### Matching a target in-plane stress in YSc4In3N8 (Pm) by varying the biaxial strain in the (001) plane

The biaxial strain in the (001) plane is sought at which the in-plane stress of YSc4In3N8 (Pm) reaches 3.6 GPa, within 0.7 GPa. This is answered by calculations with PBEsol in VASP. Available settings: -1.6, -0.8, +0.8 and +1.6 %. No other settings can be run.

First, -0.8 % is tried. It gives -3.5 GPa. The present value is too low. The side to search is set by a known relation: more stretching needs more tensile stress. Accordingly +1.6 % is used. It yields 6.4 GPa.

A straight line through the last two runs reaches the target at about +0.92 %. The nearest available setting is +0.8 %. It gives 3.3 GPa. With this, the tolerance is met after three runs. No further runs are made.